## Target ionisation energy in films with (001) faces: candidate search

Which of 11 films with (001) faces has an ionisation energy of 7.0 eV, within 0.1 eV? The ionisation energy is calculated with HSE06 in VASP 6.6.1 for one candidate at a time. All crystal structures come from a prior relaxation with PBEsol. For each candidate, the band gap is already available from earlier calculations. Values are listed below.

| candidate | crystal structure | film | band gap (eV) |
|---|---|---|---|
| SiGeSn(001) | C2/m | 10.6 Å, H-capped | 1.55 |
| TiO2(001) | Pbcn | 7.3 Å | 3.63 |
| TiGeO4(001) | I4_1/a | 5.1 Å | 4.48 |
| NaAsHF5(001) | – | 8 Å, H at the surface | 7.52 |
| HfO2(001) | P2_1/c | 5.2 Å | 5.92 |
| CdS(001) | rock salt | 8.1 Å | 0.87 |
| HfTiTeO3(001) | – | 7 Å, Te at the surface | 1.10 |
| NaBH4(001) | P4_2/nmc | 5.8 Å | 6.90 |
| EuPb2S3(001) | – | 9 Å, Pb at the surface | 0.89 |
| Si(001) | diamond | 9.5 Å, H-capped | 1.98 |
| ZrGeO4(001) | I4_1/a | 7.9 Å | 5.63 |

For films with (001) faces, earlier results indicate that band gaps and ionisation energies mostly rise together. Candidates are chosen accordingly.

Candidate 1, NaAsHF5(001): ionisation energy 9.5 eV.

Too high. Next is TiO2(001), with the smaller band gap of 3.63 eV, giving 7.6 eV.

A straight line through the last two results puts the target at a band gap of about 2.40 eV. Nearest among those left: Si(001) (1.98 eV), giving 5.5 eV.

Outcome: no match. Expected band gap: 1.98 eV to 3.63 eV, based on results to date and the rule guiding the search. Untried candidates in this interval: none. Closest: TiO2(001), at 7.6 eV. Total: three runs.